# Finding the share of As replaced by Sb that gives Al4As3P (P-43m) a chosen mean nearest-neighbour distance

The aim is to find the share of As replaced by Sb at which Al4As3P (P-43m) has a mean nearest-neighbour distance of 2.52 Å, within 0.01 Å. The runs were made with PBEsol in VASP 6.6.1. Runs are possible at 0, 33.3, 66.7 and 100 %, and not at any setting in between.

The result of the first run, at 66.7 %, is 2.49 Å.

This is too low. With only one run, the direction is not yet known, so a second run is made at 33.3 %. It gives 2.45 Å.

Following a straight line through the last two runs, the target lies near 92 %. The next run uses 100 %, the nearest setting, and gives 2.52 Å.

The target, 2.52 Å, is reached within the tolerance, so the search ends.